## Locating a target band gap among crystals of space group Cm that contain nitrogen

The question is which of 11 crystals of space group Cm that contain nitrogen has a band gap of 2.3 eV, within 0.1 eV. The band gap is calculated for one candidate at a time with PBE in Quantum ESPRESSO. The crystal structures had been relaxed with PBEsol before these calculations. Already known for all candidates, the mean atomic mass is listed below.

```
candidate   mean atomic mass (u)
Sc4In3N7                      44
GaAlN2                        31
Sc2GaN3                       34
YGa2N3                        45
Ga2BiN3                       65
Ga2PN                         46
Al2InB3N6                     24
AlGa5N6                       38
Sc4AlIn3N8                    41
YSc3InN5                      41
Zr2N2O                        45
```

Among crystals of space group Cm that contain nitrogen, a higher mean atomic mass has mostly gone with a smaller band gap in earlier results. The choice of candidates follows this trend.

1. A first calculation, for Sc4AlIn3N8, yields a band gap of 1.0 eV.
2. With the result too low, Al2InB3N6 is chosen for its lower mean atomic mass of 24 u. It yields 2.3 eV.

This crystal is the one the search was looking for, found after two runs.